**Films with (0001) faces screened by surface energy**

Which of 10 films with (0001) faces has a surface energy of 1.63 J/m², within 0.08 J/m²? The surface energy is calculated with PET-OMAD-S in UPET 0.3.1, one candidate at a time.

Earlier calculations give the mean nearest-neighbour distance for each candidate, as listed below.

```
candidate     crystal structure    film  mean nearest-neighbour distance (Å)
WPb2(0001)               P6_222  12.7 Å                                2.851
In2Se3(0001)               R-3c   6.3 Å                                2.582
VSi2(0001)               P6_222   8.4 Å                                2.451
Ge3N4(0001)              P6_3/m   4.7 Å                                1.784
NbGe2(0001)              P6_222  11.4 Å                                2.626
BaPb3(0001)                R-3m  22.9 Å                                3.339
Mn3Ir(0001)            P6_3/mmc   8.0 Å                                2.353
SiO2(0001)               P3_221   9.1 Å                                1.595
Sn3N4(0001)              P6_3/m   8.6 Å                                2.011
LiAg2(0001)               P-3m1  20.5 Å                                2.736
```

Previous results for films with (0001) faces suggest a link: a larger mean nearest-neighbour distance mostly comes with a lower surface energy. The choice of candidates follows this.

The first candidate is SiO2(0001). Its surface energy comes out as 2.34 J/m². Since the value is too high, Sn3N4(0001) is chosen next for its larger mean nearest-neighbour distance, 2.011 Å. It gives 1.67 J/m². The result meets the target value 1.63 J/m². This crystal is the one sought, found after two runs.